At which strain along [010] under uniaxial stress does Al7GaP8 (Pm) have a transverse strain of -0.51 %, within 0.05 %? This is determined with r2SCAN calculations in the unnamed plane-wave code. The available settings are limited to -2, -1, +1 and +2 %. No other values can be run.

Starting at -2 % gives 0.47 %. The value is too high. Since a crystal that is stretched in one direction usually shrinks across it, the next run uses -1 %, which gives 0.24 %. A straight-line estimate gives about +2.3 %. The nearest setting, +2 %, yields -0.49 %. The result lies within the tolerance, and no further runs are needed.